Finding the pressure that gives Al2Co (Cmmm) the wanted mean nearest-neighbour distance

At which pressure does the mean nearest-neighbour distance of Al2Co (Cmmm) come to 2.41 Å, within 0.01 Å? We answer this with LDA calculations in VASP 6.6.1. The settings we can compute are limited to 0, 5, 10 and 15 GPa.

At 0 GPa, the first run gives 2.45 Å. The value so far is too high. Since pressure usually brings the atoms closer together, the next setting to try is 5 GPa, which gave 2.43 Å.

From a straight line through the two latest points, the target should lie near 10.0 GPa. At 10 GPa, the nearest available setting, we get 2.41 Å. That is within the tolerance, so the search stops here.